We look for the biaxial strain in the (0001) plane that brings the mean nearest-neighbour distance of PbBi4Te7 (P-3m1) to 3.1142 Å, with a tolerance of 0.0010 Å. Each run uses PBE+D3(BJ) in GPAW 26.7.0. You can run the calculation only at -1.5, -0.75, 0, +0.75 and +1.5 %.

The first run, at 0 %, gives 3.1166 Å. So far the result is too high. We know that stretching a crystal usually moves its atoms apart. This tells us which side to search, and the next run uses -1.5 %, which gives 3.1042 Å. Between -1.5 % and 0 % the value crosses the target, so -0.75 % comes next. It gives 3.1103 Å. No setting reaches the target of 3.1142 Å. The neighbouring settings -0.75 % and 0 % give results on either side of it, but neither lies within the tolerance. The closer one is 0 %, with 3.1166 Å. A straight line between the two results crosses the target at about -0.29 %.

For reference, the table below repeats each run from this section in the order in which it was performed.

| strain (%) | mean nearest-neighbour distance (Å) |
|---|---|
| 0 | 3.1166 |
| -1.5 | 3.1042 |
| -0.75 | 3.1103 |